## Finding the shear strain between [001] and [110] that gives ZnBeGeSnP4 (I-4) a chosen band gap

Goal: a band gap of 0.89 eV for ZnBeGeSnP4 (I-4), within 0.01 eV, by choosing the shear strain between [001] and [110]. Method: PBEsol, run in VASP. Runs are available only at 0, +0.75, +1.5 and +2.25 %.

The first run, at 0 %, gives 0.99 eV. The search starts at the edge of the range of settings. That first value is already too high. So every remaining candidate lies on one side. Next comes +0.75 %. The result is 0.97 eV. We moved in the right direction, but too little. The next setting, +2.25 %, goes further. The result is 0.89 eV. The target was 0.89 eV. This result lies within the tolerance, so we stop after three runs.

The table lists every run described above, in the order in which it was made.

| strain (%) | band gap (eV) |
|---|---|
| 0 | 0.99 |
| 0.75 | 0.97 |
| 2.25 | 0.89 |